Our task is to find, among 10 crystals that contain samarium, a crystal whose volume per atom is 17.93 Å³, within 0.30 Å³. Each candidate is calculated in turn with PBE, using VASP 6.6.1. Each candidate's mean atomic mass is already available. The table below collects these values.

| candidate | mean atomic mass (u) |
|---|---|
| SmTm2Ga4Ni4 (Immm) | 91.1 |
| Sm3Fe3B2C3 (P6_3/mmc) | 61.5 |
| SmCo4Sb6 (I-42m) | 101.5 |
| SmCrGe (Pnma) | 91.7 |
| SmY2Fe2Co7 (R-3m) | 71.0 |
| SmNiP (P6_3/mmc) | 80.0 |
| Sm5Al4Co2 (Pbam) | 88.9 |
| Sm3Fe6Ge2 (Im-3m) | 84.7 |
| Sm2Co12Ni9B6 (Fm-3m) | 55.2 |
| Sm2Mn2Pb (P4/mbm) | 123.6 |

For crystals that contain samarium, earlier results suggest that mean atomic mass and volume per atom mostly rise together. A candidate with a higher mean atomic mass is therefore likely to have a larger volume per atom, and we choose accordingly.

The first candidate is Sm5Al4Co2, and its volume per atom comes out as 22.53 Å³.

Since we are above the target, we choose a crystal with a lower mean atomic mass. SmY2Fe2Co7, at 71.0 u, gives 14.88 Å³.

By a straight-line estimate, we want a mean atomic mass of about 78.1 u. The remaining candidate closest to this is SmNiP, at 80.0 u, and it gives 17.80 Å³.

This value is within the tolerance, so this crystal is the one we wanted.